**Targeting a given formation energy within crystals of space group C2**

To find a crystal with a formation energy of -0.36 eV/atom within 0.07 eV/atom among 13 crystals of space group C2, candidates are calculated one after another with PBEsol in the unnamed code.

Earlier calculations provide the mean nearest-neighbour distance of all candidates, as summarized below.

| candidate | mean nearest-neighbour distance (Å) |
|---|---|
| W2MoSiGe5 | 2.61 |
| ZnAu2SiSe2S2 | 2.28 |
| CuAuSn6Bi2 | 2.79 |
| Zr3Hf2VN6 | 2.21 |
| Zn6TeS5 | 2.34 |
| AgAuSn3 | 2.81 |
| Al2Ag2SeS3 | 2.34 |
| YScTa2O8 | 1.95 |
| Zr6Hf4VAlN12 | 2.18 |
| Mg2Si2As3P | 2.37 |
| Mg2Cd2HgTe5 | 2.79 |
| Al3GaIn2As6 | 2.49 |
| Mg2Ge2As3P | 2.42 |

For crystals of space group C2, earlier results link a larger mean nearest-neighbour distance with a higher formation energy in most cases, which indicates where to look next.

Calculation starts with W2MoSiGe5, whose formation energy comes out at -0.09 eV/atom.

The value is too high, which points to a smaller mean nearest-neighbour distance. The next candidate, Al3GaIn2As6 at 2.49 Å, gives -0.32 eV/atom.

This crystal is the one sought, which ends the search after two runs.